Worked example: searching crystals that contain germanium for a target minimum direct gap

Here is a search problem. Which of these 10 crystals that contain germanium has a minimum direct gap of 1.42 eV to within 0.10 eV? We answer it with GPAW 26.7.0 at the PW91 level, one candidate after another. A relaxation with PBEsol provided the crystal structures for these calculations.

We already know the mean atomic mass of every candidate, as listed below.

```
candidate   structure  mean atomic mass (u)
HfSi2GeO8       I-4m2                  36.3
Si3Ge2Sn         Imm2                  58.0
Sc2SiGeO7          Cm                  27.5
Zr2SiGeO8        P3m1                  34.3
Mg2SiGeN4        P2_1                  25.7
MgHgGeSnO6         R3                  51.2
MgZnGe2O6          R3                  33.1
MgGeO2           R-3m                  32.2
GeO2         P4_12_12                  34.9
GeTe2O6        P2_1/c                  47.1
```

For crystals that contain germanium, earlier results show the mean atomic mass and the minimum direct gap mostly moving in opposite directions, so a higher mean atomic mass suggests a smaller minimum direct gap. That guides our choice.

1. The first candidate is HfSi2GeO8. Its minimum direct gap comes out as 1.55 eV.
2. That's above the target. Next is GeTe2O6, whose mean atomic mass is higher at 47.1 u, and it gives 3.89 eV.
3. Contrary to what we expected, GeTe2O6 is further from the target. Clearly, more than the mean atomic mass matters. Since the result exceeds the target, the next candidate has a higher mean atomic mass. This is Si3Ge2Sn (58.0 u), which gives 0.30 eV.
4. From the last two results, a straight line points to a mean atomic mass of about 54.6 u. Among those left, MgHgGeSnO6 is closest with 51.2 u. The calculation gives 1.43 eV.

This crystal fits the target, and the search is done.